For TaSbO5 (I4mm), the lattice parameter c should reach 9.221 Å, within 0.020 Å. The task is to find the pressure at which this happens. Each run is a PBE calculation in GPAW 26.7.0. The calculations can only be done at 0, 1.5, 3, 4.5 and 6 GPa.

The search begins at 0 GPa. Here the result is 9.296 Å.

So far the result is too high. Since pressure usually shortens the lattice parameters, the next setting should be 1.5 GPa. The run with 1.5 GPa gives 9.209 Å.

The target of 9.221 Å is met within the tolerance. The search took two runs.